### Finding the strain along [1-100] under uniaxial stress that gives Ba3SrNb2O9 (P6_3/mmc) a desired uniaxial stress

To find out which strain along [1-100] under uniaxial stress gives Ba3SrNb2O9 (P6_3/mmc) a uniaxial stress of -1.750 GPa, within 0.200 GPa, we carry out a series of PET-OMat-S calculations in UPET 0.3.1. Calculations are available only at the following settings: -1.5, -0.75, +0.75 and +1.5 %.

Starting at -0.75 %, the result is -0.871 GPa.

The value so far is too high. Since more stretching needs more tensile stress, the next setting to try is -1.5 %, which gives -1.774 GPa. This is close enough to -1.750 GPa to end the search, which took two runs in total.